Finding the biaxial strain in the (010) plane that gives WSnO5 (Amm2) the wanted mean nearest-neighbour distance

For WSnO5 (Amm2), I look for the biaxial strain in the (010) plane that brings the mean nearest-neighbour distance to 1.892 Å, with a tolerance of 0.002 Å. Each run is a PBEsol calculation in VASP. I can only run the calculation at the following settings: -2, -1, 0, +1 and +2 %.

My first run is at 0 %. The result is 1.902 Å. My result is too high at this point. Since stretching a crystal usually moves its atoms apart, the next setting should be -2 %. It gives 1.885 Å. If I draw a straight line through the last two results, it meets the target near -1.2 %. I run the closest available setting, -1 %, and obtain 1.893 Å. The result is close enough to the target, so I end the search after three runs.